# Searching films that contain oxygen for a chosen ionisation energy

We look for an ionisation energy of 5.5 eV, within 0.2 eV, among 10 films that contain oxygen. Each candidate is calculated separately. The method is optB88-vdW, the program CP2K. The atomic positions and cells had been relaxed with PBE before these runs.

We already have the band gap for all candidates from earlier calculations. They are listed below.

| candidate | crystal structure | film | band gap (eV) |
|---|---|---|---|
| TiGe2O6(001) | C2 | 11.7 Å | 3.52 |
| Na6PbO5(100) | I4mm | 7.8 Å | 0.15 |
| Cu3AuSO(11-20) | R3m | 13.1 Å | 0.93 |
| ZrHfO4(100) | I-4m2 | 6.0 Å | 3.71 |
| In2Ge2O7(110) | C2/m | 10.6 Å | 1.45 |
| BaSrO2(110) | P4/mmm | 8.2 Å | 1.79 |
| GeO2(001) | – | 9 Å, O at the surface | 0.51 |
| SiGeO4(001) | P2_1 | 7.1 Å | 2.71 |
| Ta2O5(010) | Cmmm | 6.6 Å | 1.92 |
| TiWO4(001) | P2_1/c | 5.0 Å | 0.41 |

Earlier results hold a useful hint for films that contain oxygen. Those with a larger band gap tend to have a higher ionisation energy. So the band gap guides the search.

The first candidate is TiWO4(001). Its ionisation energy comes out as 5.2 eV. The result is too low. A crystal with a larger band gap should help. We choose Cu3AuSO(11-20), at 0.93 eV, and get 5.4 eV. With this crystal the search is complete.